A target effective hole mass among crystals of space group P3m1

We want a crystal among 13 crystals of space group P3m1 whose effective hole mass is 2.649 mₑ to within 0.030 mₑ. Each candidate is calculated separately with GLLB-SC in GPAW. Structure relaxation had been done beforehand with r2SCAN. Known minimum direct gaps from earlier calculations, one per candidate:

```
candidate	minimum direct gap (eV)
MgCdHgS3	1.8
HfSi2GeO8	7.4
MgCdHgTe3	0.8
Zn4TeSeS2	0.8
MgZn3Se4	2.6
Zn8Se3S5	2.6
ZnSe	2.3
AlBN2	6.4
MgCdHgSe3	1.0
Si7GeC8	4.5
Cd4TeSe2S	0.6
MgZn3O4	3.0
AlGa3P4	2.5
```

Earlier results for crystals of space group P3m1 show that those with a larger minimum direct gap mostly have a larger effective hole mass. This guides the choice.

The first calculation, for Zn8Se3S5, gives an effective hole mass of 0.459 mₑ.

The last result is below the target, so HfSi2GeO8 follows, whose minimum direct gap of 7.4 eV is larger. It yields 2.645 mₑ.

This crystal is the match, and the search concludes.